## ZnTe (zinc blende): pressure required for a given lattice parameter a

The pressure at which the lattice parameter a of ZnTe (zinc blende) equals 6.0397 Å, to within 0.0040 Å, is found by calculations in SevenNet with SevenNet-l3i5+D3(BJ). The set of settings for which results can be obtained is limited to 0, 0.5, 1, 1.5 and 2 GPa.

The search begins at 0 GPa, where the value is 6.0963 Å.

The last result is too high, and pressure usually shortens the lattice parameters. Accordingly, 0.5 GPa is tried next. It yields 6.0769 Å.

The linear estimate from the last two runs is about 1.46 GPa. The next run is at the nearest setting, 1.5 GPa, and gives 6.0404 Å.

The result lies within the tolerance, and the search stops here, after three runs.